### Search over biaxial strain in the (001) plane for a target minimum optical phonon frequency in NbP (I4_1md)

The following runs, performed with MACE-MPA-0 in MACE 0.3.16, seek the biaxial strain in the (001) plane that brings the minimum optical phonon frequency of NbP (I4_1md) to 143.63 cm⁻¹, with a tolerance of 0.70 cm⁻¹. Calculations are available only at the following settings: -3, -2, -1 and 0 %.

Starting at 0 %, the value obtained is 138.69 cm⁻¹. At the extreme setting used first, the value was too low. This leaves only the settings on one side to be tried. The run at -1 % gives 143.91 cm⁻¹. The deviation from the target is within the tolerance, and the search stops here. By interpolation between the results, the setting for exactly 143.63 cm⁻¹ is estimated at about -0.95 %.